Target minimum direct gap among crystals that contain arsenic

We screen 13 crystals that contain arsenic for a minimum direct gap of 0.75 eV, within 0.05 eV, calculating one candidate after another with LDA in SIESTA. All structures had been relaxed with r2SCAN before these calculations. The candidates, with their known mean atomic mass:

```
candidate    structure  mean atomic mass (u)
AlIn5As2P4        P3m1                  72.9
Al5GaAs3P3        P3m1                  43.5
Al3Ga2As5          R3m                  59.5
CuSiAsS            R3m                  49.7
Ga5As4P            R3m                  67.9
Al2Ga3Sb4As       Imm2                  82.5
Al2GaAs3          P3m1                  58.1
Al4CdAs4S          R3m                  55.2
Ga6AsP5           P3m1                  54.0
Al4Ga2Sb5As         Cm                  77.6
B5SbAs3P           R3m                  43.2
GaAl3As4           R3m                  56.3
AlGa6As5P2         R3m                  63.0
```

For crystals that contain arsenic, earlier results show that a higher mean atomic mass mostly goes with a smaller minimum direct gap, and the choice of candidates follows this. Al4Ga2Sb5As comes first and gives 0.42 eV. To raise the result, AlIn5As2P4 is chosen for its lower mean atomic mass of 72.9 u. It gives 0.35 eV. The rule of thumb fails for AlIn5As2P4, whose result moved away from the target. So the mean atomic mass alone does not determine the outcome. The search continues. Since the value falls short of the target, AlGa6As5P2 follows, with a lower mean atomic mass (63.0 u) and a result of 0.75 eV. This crystal satisfies the target within tolerance and is the one sought.